# Finding the biaxial strain in its plane at which SnTeS (single layer) reaches the wanted film height

You want to know what biaxial strain in its plane brings the film height of SnTeS (single layer) to 10.400 Å, give or take 0.010 Å. I find out with PBE in GPAW. I can run the calculations at -0.5, 0, +0.5 and +1 % and at no other settings.

I start at 0 % and get 10.532 Å.
The value lies above the target. To find the direction, I add a run at +1 %, which gives 10.406 Å.
This meets the target 10.400 Å within the tolerance, so no further runs are needed.